In this example we wanted to know at which pressure the maximum zone-centre phonon frequency without LO shift of SrTiO3 (cubic perovskite) reached 536 cm⁻¹, within 2 cm⁻¹. We answered this with PBEsol calculations in Quantum ESPRESSO 7.5. We could only run calculations at 0, 2, 4 and 6 GPa, so we limited the search to these settings.

We started at 6 GPa and got 569 cm⁻¹.

We had started at one end of the range, and the result there was already too high. Because no setting lay further out on that side, the search could only continue in the other direction. The next run used 2 GPa and returned 546 cm⁻¹.

From the last two points, a straight line gave about 0.3 GPa for the target. The nearest available setting was 0 GPa. It gave 535 cm⁻¹.

This was within the tolerance, so the search stopped here.